The question here is at which share of N replaced by As the longitudinal speed of sound of GaN (wurtzite) reaches 5.092 km/s, within 0.080 km/s. We answer it with PBEsol calculations in VASP. The settings available for a run are 0, 16.7, 66.7, 83.3 and 100 %, and nothing in between.

At 100 %, the first calculation comes out at 4.874 km/s.

With the first run at the end of the range already too low, every remaining candidate lies on one side. The workflow picks 66.7 % and obtains 5.428 km/s.

From the last two runs, a linear estimate lands at about 87 %. The closest setting we have is 83.3 %. There the value is 5.067 km/s.

This meets the target within the tolerance. The search took three runs in total.